## Which of the crystals of space group P6/mmm has the wanted density

The task was to find a crystal with a density of 2.7 g/cm³, within 0.3 g/cm³, among 11 crystals of space group P6/mmm. Calculations used PBE in VASP, one crystal after another.

The mean atomic mass was already known for every candidate. It is listed below.

\begin{tabular}{lr}
\hline
candidate & mean atomic mass (u) \\
\hline
BaBi2O3 & 100.5 \\
Pd3PtSi & 108.5 \\
MgZrH4 & 19.9 \\
W5B & 155.0 \\
TiTe2 & 101.0 \\
MoSi5 & 39.4 \\
Na5H & 19.3 \\
NaMn & 39.0 \\
Sr2V & 75.4 \\
ZnCd3Se2S2 & 78.1 \\
RbW2 & 151.0 \\
\hline
\end{tabular}

Among crystals of space group P6/mmm, a higher mean atomic mass had mostly gone with a higher density in earlier results. We used this to choose.

1. First came BaBi2O3. Its density was 8.6 g/cm³.
2. That was too high. So a crystal with a lower mean atomic mass came next: MoSi5, with 39.4 u. It gave 2.8 g/cm³.

That result lay within the tolerance. This was the crystal looked for, found after two runs.